### Films that contain lead with a specified band gap

Among 11 films that contain lead, a crystal is sought whose band gap is 0.74 eV ± 0.06 eV. Candidates are calculated one by one with PBE in VASP.

The mean nearest-neighbour distance of each candidate is known from earlier calculations and is listed below.

```
candidate        crystal structure                    film  mean nearest-neighbour distance (Å)
Mg2Pb(110)            antifluorite                   9.8 Å                               2.9569
SnPb2SeS2(010)                  Cm                   4.3 Å                               2.7147
Mg2Al3Pb(11-20)                  –  9 Å, Pb at the surface                               2.8585
Pb3TeSe2(010)                 C2/m                  20.2 Å                               3.0300
AgPb(110)                CsCl type                  10.3 Å                               3.0979
SnPbTeSe(11-20)                R3m                   6.7 Å                               2.8158
PbSe(110)                rock salt                   6.5 Å                               3.0267
Pb3Se2S(001)                  Immm                  13.0 Å                               2.8683
Mg3Cd2Pb(110)                    –  8 Å, Pb at the surface                               2.9923
SnPb4Se5(11-20)               R-3m                   4.4 Å                               2.8321
Pb2SeS(110)                 P4/mmm                   9.0 Å                               2.9436
```

Among films that contain lead, a larger mean nearest-neighbour distance has in earlier results mostly gone with a smaller band gap. The choice of candidates follows this rule.

The first candidate is SnPb4Se5(11-20), with a band gap of 1.38 eV. Too high. Next: Mg2Pb(110), with a larger mean nearest-neighbour distance (2.9569 Å). Result: 0.00 eV. A linear estimate gives about 2.8900 Å for the mean nearest-neighbour distance required. Among the candidates not yet calculated, Pb3Se2S(001) is closest at 2.8683 Å. Its result is 0.98 eV. The value is above the target, which calls for a larger mean nearest-neighbour distance. Pb2SeS(110), at 2.9436 Å, gives 0.75 eV. The tolerance is met, and this crystal is the one looked for. The search took four runs.